**The share of Al replaced by In that gives AlF3 (ReO3 type) a chosen density**

The task is to find the share of Al replaced by In that brings the density of AlF3 (ReO3 type) to 4.042 g/cm³, within 0.050 g/cm³. Each run uses PET-MAD-S 1.6 in UPET. Runs are possible at 0, 33.3, 66.7 and 100 % only.

At 66.7 %, the first calculation gives 3.824 g/cm³. Too low so far. Since one run cannot show the direction, the search tries 0 % next, which gives 2.992 g/cm³. The value moved away from the target. A run on the other side, at 100 %, gives 4.044 g/cm³. This lies within the tolerance, so the search stops here. An interpolation between the runs puts the exact value of 4.042 g/cm³ near 99.7 %.

All runs appear below in the sequence in which they were carried out.

| share replaced (%) | density (g/cm³) |
|---|---|
| 66.7 | 3.824 |
| 0 | 2.992 |
| 100 | 4.044 |